**Which of the crystals that contain cobalt has the wanted mean nearest-neighbour distance**

We seek, among 14 crystals that contain cobalt, one with a mean nearest-neighbour distance of 1.156 Å (tolerance 0.060 Å). Candidates are calculated one by one with rVV10 in the unnamed code. The table gives the known mean atomic mass of each candidate.

\begin{tabular}{lr}
\hline
candidate & mean atomic mass (u) \\
\hline
Al2CoAg (P4/mmm) & 55.2 \\
Co3IrSi4 (R3) & 60.2 \\
TaCoTe2Se2 (P-6m2) & 108.8 \\
Co2CCl2 (P-3m1) & 40.2 \\
CoHgPb2O4 (P4/mmm) & 92.2 \\
VCoP2S6 (C2) & 36.4 \\
CoCuH4O4 (P-1) & 19.1 \\
ZnCoS2 (P-4m2) & 47.1 \\
CoI2 (C2/m) & 104.2 \\
CoCl2 (R-3m) & 43.3 \\
CoH2O2 (C2/m) & 18.6 \\
CoCuSe2 (P-4m2) & 70.1 \\
Ga2CoS4 (P-3m1) & 46.7 \\
CoCl3 (P3\_212) & 41.3 \\
\hline
\end{tabular}

We are guided by earlier results for crystals that contain cobalt: where the mean atomic mass is higher, the mean nearest-neighbour distance is mostly larger as well.

1. Candidate 1 is CoHgPb2O4, with a mean nearest-neighbour distance of 2.214 Å.
2. Since the value exceeds the target, we choose a lower mean atomic mass: CoCuH4O4 (19.1 u), which gives 1.188 Å.

We have found the crystal matching 1.156 Å, after two runs.